Finding the biaxial strain in the (10-10) plane that gives Al2GaInO6 (R3) the minimum direct gap we want

Our goal here is a minimum direct gap of 3.18 eV for Al2GaInO6 (R3), within 0.01 eV. We vary the biaxial strain in the (10-10) plane and calculate each setting with PBE+D3(BJ) in CP2K. The geometry comes from another method: we relax each crystal structure with PBE before computing anything else. Here the calculations cover -3, -2, -1 and 0 % and no other settings.

Running first at 0 %, we get 3.07 eV. Starting at an end of the range, we get a value that is too low. That leaves one direction to search in. -1 % comes next and gives 3.13 eV.

A straight line through the last two runs hits the target at about -1.8 %. The nearest setting we can use is -2 %, and it gives 3.18 eV. This one lands close enough to 3.18 eV, inside the tolerance, and the search ends.